# Selecting among crystals that contain tungsten by density of states near the Fermi level

Which of 12 crystals that contain tungsten has a density of states near the Fermi level of 0.27 states/eV per atom, within 0.02 states/eV per atom? To answer this, the candidates are calculated one at a time with BLYP in SIESTA 5.4.2. Before these calculations, the structures were relaxed with PBEsol.

The following table gives the mean atomic mass of every candidate. This property is known in advance.

| candidate | mean atomic mass (u) |
|---|---|
| WO2 (rutile) | 71.95 |
| Ta2WMoN4 (Cm) | 87.21 |
| VW3CN3 (P3m1) | 82.06 |
| AlW2 (Fmmm) | 131.55 |
| VW4N5 (I4/m) | 85.63 |
| HfCoW (Fmmm) | 140.42 |
| TaNbW2 (C2/m) | 160.38 |
| NbW3Si4 (Pmm2) | 94.60 |
| WMo4C5 (Amm2) | 62.77 |
| AgW3 (Cu3Au type) | 164.85 |
| TaVWSi6 (I4mm) | 64.92 |
| W2Mo (I4/mmm) | 154.54 |

Among crystals that contain tungsten, the mean atomic mass and the density of states near the Fermi level mostly rise together. So a higher mean atomic mass points to a higher density of states near the Fermi level. This guides the next choice.

The first calculation is for Ta2WMoN4. Its density of states near the Fermi level is 0.66 states/eV per atom. Since this is too high, WMo4C5 is chosen next. Its mean atomic mass, 62.77 u, is lower. It gives 0.21 states/eV per atom. A linear estimate from the last two results places the target near a mean atomic mass of 66.03 u. The closest remaining candidate is TaVWSi6 (64.92 u). It gives 0.27 states/eV per atom. This crystal fits. Three runs were made in all.